Which of 11 crystals that contain selenium has a volume per atom of 18.83 Å³, within 0.50 Å³? To find out, the volume per atom is calculated with PBEsol in SIESTA for one candidate at a time. As a guide, the following table lists the known mean atomic mass of each candidate.

```
candidate,structure,mean atomic mass (u)
SnPbSeS,P2/m,109
SnSe,rock salt,99
Cu6TeSeS4,P3m1,60
La4Se3S,Pm-3m,103
Cd5Te4Se,I-4,115
LaCoSeO2,Pmm2,62
Cd8Te3Se5,Cm,105
Hg4Te2SeS,Aem2,146
Cu4TeSe5,I4/m,78
Mg6Te3SeS2,Cm,56
BiSbSe3,R3m,114
```

To guide the choice, we rely on earlier results for crystals that contain selenium: in these, a higher mean atomic mass is mostly found together with a larger volume per atom.

1. Starting with LaCoSeO2, we obtain a volume per atom of 15.51 Å³.
2. Too low. Following the rule of thumb, we move to a higher mean atomic mass and calculate Cu4TeSe5 (78 u), which gives 18.73 Å³.

This value lies within the tolerance of the target, so this crystal is the one we were looking for.